Screening crystals of three elements for a chosen band gap

I go through 12 crystals of three elements one by one, calculating the band gap with r2SCAN+D3(BJ) in GPAW 26.7.0, until one is within 0.070 eV of 0.941 eV. From earlier calculations I already have the mean nearest-neighbour distance of each candidate:

```
candidate         structure  mean nearest-neighbour distance (Å)
WSeS                 P6_3mc                               2.4479
Zr3TeSe5               P3m1                               2.7091
KCuTe                P4/nmm                               2.9316
AlInP2                 P3m1                               2.4074
TiPbBr6                P312                               2.5812
AlInTe2               P-6m2                               2.7081
MoTe4Br                 P-1                               2.7502
AlGa3P4                  Cm                               2.3606
CsGeI3     cubic perovskite                               3.2048
Zn2SeS                P-4m2                               2.3561
Ga3AlN4                P3m1                               1.9294
SnPbBr6                P312                               2.6811
```

Among crystals of three elements, a larger mean nearest-neighbour distance has mostly gone with a smaller band gap in earlier results, so I let the mean nearest-neighbour distance guide my choice. The first crystal I calculate is AlInP2, with a band gap of 1.785 eV. That is above the target. I move to a larger mean nearest-neighbour distance and take MoTe4Br (2.7502 Å), which gives 0.961 eV. That is the one. I stop here.